The aim here is to find, among 8 crystals of space group P3m1 that contain nitrogen, one with an elastic constant C13 of 49 GPa to within 3 GPa. Each candidate is calculated in turn using MACE-MPA-0 in MACE.

From earlier calculations, we have the following values of formation energy for the candidates.

```
candidate  formation energy (eV/atom)
Ti2SnCN2                      -0.5921
B5SbN6                        -0.6109
AlIn2Sb2N                      0.0254
GaBSbN                         0.0616
GaBPN                         -0.3080
AlInSbN                       -0.0704
GaBAsN                        -0.1977
MgGeBiN                       -0.1254
```

Looking at earlier results for crystals of space group P3m1 that contain nitrogen, a higher formation energy usually comes with a lower elastic constant C13. The search makes use of this.

1. The first candidate is AlIn2Sb2N, with an elastic constant C13 of 40 GPa.
2. Too low, so a lower formation energy is called for. The next choice is AlInSbN, at -0.0704 eV/atom, and it yields 48 GPa.

This is the crystal we were looking for, so the search stops here.